At which biaxial strain in the (001) plane does the mean nearest-neighbour distance of Hf3NbO8 (P-4m2) reach 2.0501 Å, within 0.0020 Å? We answered this with calculations using PBE in the unnamed code. The available runs are restricted to -2, -1, 0, +1 and +2 %, and intermediate settings were not computed.

At 0 %, the starting point, the result is 2.0617 Å.

So far the result is too high. Because stretching a crystal usually moves its atoms apart, the search continued with -2 % and obtained 2.0400 Å.

A straight line through the last two runs reaches the target at about -1.1 %. The nearest available setting is -1 %, which gives 2.0510 Å.

This is within the tolerance, which ends the search after three runs.